The task is to locate the strain along [010] under uniaxial stress for which the static permittivity of SiGeO4 (Cmmm) equals 14.2, with a tolerance of 0.2. All runs use PBEsol in Quantum ESPRESSO 7.5. Because the runs were restricted to 0, +1, +2 and +3 %, intermediate settings are not considered here.

At 0 %, the initial calculation yields 12.5.

Because the opening run at the extreme end of the range already produced a value below the target, the search could move in one direction only. At +2 % the result was 14.2.

This lies within the tolerance, and the search ends.